We calculate the ionisation energy of 10 films that contain silicon one by one with r2SCAN+D3(BJ)-ATM in the unnamed code until one lands within 0.100 eV of 7.187 eV.

The following table gives the mean nearest-neighbour distance of the candidates, taken from earlier calculations.

| candidate | crystal structure | film | mean nearest-neighbour distance (Å) |
|---|---|---|---|
| SiO2(001) | P4_2/mnm | 5.4 Å | 1.6643 |
| ZrSiO4(001) | – | 13 Å, O at the surface | 1.7282 |
| Zr5Si5Se4O16(001) | – | 13 Å, Se at the surface | 1.8099 |
| HfSiO4(110) | I4_1/amd | 9.3 Å | 1.7099 |
| ThSiO4(110) | I4_1/amd | 7.6 Å | 1.7530 |
| Zr5Si5S4O16(001) | – | 13 Å, S at the surface | 1.7907 |
| Si2GeSnC2(11-20) | P3m1 | 5.3 Å | 1.9644 |
| Al2SiGeO7(010) | Cm | 11.8 Å | 1.7048 |
| SiGeN2O(001) | P2_1 | 14.4 Å | 1.6907 |
| SiGeO4(100) | Cmmm | 9.2 Å | 1.7615 |

Among films that contain silicon, those with a larger mean nearest-neighbour distance mostly have a lower ionisation energy, according to earlier results. We use this to choose the next candidate.

1. Starting with Al2SiGeO7(010), we obtain 7.395 eV.
2. To bring the value down, we pick a crystal with a larger mean nearest-neighbour distance, HfSiO4(110) at 1.7099 Å. It gives 8.220 eV.
3. Against expectation, HfSiO4(110) shifts the result away from the target. We conclude that mean nearest-neighbour distance alone does not control it and continue. To bring the value down, we pick a crystal with a larger mean nearest-neighbour distance, Zr5Si5S4O16(001) at 1.7907 Å. It gives 6.215 eV.
4. A linear estimate places the target at about 1.7515 Å in mean nearest-neighbour distance, so we run ThSiO4(110), whose mean nearest-neighbour distance of 1.7530 Å is nearest. The result is 7.235 eV.

This crystal meets the target of 7.187 eV, so the search ends after four runs.